# Screening films with (010) faces that contain sulfur for a target electron affinity

We search 11 films with (010) faces that contain sulfur for one with an electron affinity of 4.166 eV, give or take 0.100 eV, running PBEsol in SIESTA for one candidate at a time.

The table lists the band gap of every candidate, taken from earlier calculations.

| candidate | crystal structure | film | band gap (eV) |
|---|---|---|---|
| SiSnSO3(010) | – | 9 Å, S at the surface | 0.97 |
| Ge3Te2S(010) | Cm | 4.0 Å | 0.72 |
| CsSO2F(010) | Pnma | 9.5 Å | 3.73 |
| Na2SO4(010) | Fddd | 4.9 Å | 4.75 |
| PdSeS(010) | P2_1/c | 5.8 Å | 0.54 |
| PdS2(010) | Pbca | 5.6 Å | 0.63 |
| ZrHfS4(010) | P2_1/c | 9.4 Å | 0.70 |
| Na2In3AgS6(010) | C2/m | 17.0 Å | 1.13 |
| ZrS2(010) | P2_1/c | 12.7 Å | 0.69 |
| GaAgSeS(010) | Cc | 12.3 Å | 1.47 |
| PbSO3(010) | P2_1/m | 5.3 Å | 3.23 |

Within films with (010) faces that contain sulfur, earlier results show that a larger band gap mostly means a smaller electron affinity. The search relies on this rule for these crystals only.

1. We start with ZrHfS4(010) and get 5.502 eV.
2. Since the value is too high, we try PbSO3(010), which has a larger band gap (3.23 eV). Result: 2.923 eV.
3. The result lies below the target. Next is GaAgSeS(010), whose band gap is smaller (1.47 eV), and it yields 4.282 eV.

The search stops here after three runs. The results so far and the search rule put the wanted band gap between 1.47 eV and 3.23 eV, but none of the untried candidates falls in that range. The closest result is 4.282 eV for GaAgSeS(010).